### Selection among crystals that contain indium by formation energy

Here the aim was a formation energy of −2.26 eV/atom, within 0.01 eV/atom, among 9 crystals that contain indium. Each candidate was calculated in turn at the PBE level in VASP.

As a starting point, the following table gives the mean nearest-neighbour distance of each candidate from earlier calculations.

```json
[
  {"candidate": "Mg14ZnIn", "structure": "Amm2", "mean nearest-neighbour distance (Å)": 3.104},
  {"candidate": "Al2In3BAs6", "structure": "Cm", "mean nearest-neighbour distance (Å)": 2.403},
  {"candidate": "In4SbAsP2", "structure": "P-42m", "mean nearest-neighbour distance (Å)": 2.652},
  {"candidate": "AlIn4Sb3P2", "structure": "R3m", "mean nearest-neighbour distance (Å)": 2.653},
  {"candidate": "Al3GaIn2Sb6", "structure": "P3m1", "mean nearest-neighbour distance (Å)": 2.729},
  {"candidate": "NbInO4", "structure": "P2/c", "mean nearest-neighbour distance (Å)": 1.968},
  {"candidate": "In2Ir", "structure": "Fddd", "mean nearest-neighbour distance (Å)": 2.764},
  {"candidate": "Li2NdIn", "structure": "Heusler", "mean nearest-neighbour distance (Å)": 3.065},
  {"candidate": "Ga2In2SbAs2P", "structure": "Pmm2", "mean nearest-neighbour distance (Å)": 2.544}
]
```

In earlier results for crystals that contain indium, those with a larger mean nearest-neighbour distance were mostly found to have a higher formation energy, and the candidates were selected accordingly.

We began with Ga2In2SbAs2P, whose formation energy comes out as −0.22 eV/atom. Next, NbInO4 was chosen for its smaller mean nearest-neighbour distance of 1.968 Å, since the previous value was too high. It yields −2.27 eV/atom. With this result within the tolerance, the crystal meets the target of −2.26 eV/atom, and no further candidates were examined.